Question: at which biaxial strain in the (0001) plane does the density of AlGa3O6 (R3) reach 5.317 g/cm³, within 0.020 g/cm³? The answer is obtained from PET-OMat-S calculations in UPET. Calculations are available only at 0, +1.5, +3 and +4.5 %.

Starting at 0 %, the value obtained is 5.660 g/cm³. The result is too high. The next setting, +1.5 %, was taken on the side indicated by the fact that stretching a crystal usually lowers its density. It gave 5.549 g/cm³. The straight line through the previous two results meets the target at roughly +4.6 %, so the next run is at +4.5 %, the closest setting available. It gives 5.329 g/cm³. This satisfies the tolerance for the target value 5.317 g/cm³, and the search ends after three runs.